The aim is to find the biaxial strain in the (11-20) plane that gives CdO (wurtzite) a density of 6.296 g/cm³, within 0.006 g/cm³. This is worked out with a series of calculations using PBE in GPAW. The choice is limited to the settings that can actually be calculated, namely 0, +1, +2 and +3 %.

At 0 %, the first calculation comes out at 6.336 g/cm³. With the current value too high, we can use a simple physical fact. Stretching a crystal usually lowers its density. Following this, the search moves to +2 % and obtains 6.251 g/cm³. Drawing a straight line through the last two results puts the target near +0.9 %. We take +1 %, the closest setting on offer, and get 6.294 g/cm³. That is close enough, and the search ends.

All of the runs mentioned so far are collected below, in the order they were done.

```
strain (%)  density (g/cm³)
0                     6.336
2                     6.251
1                     6.294
```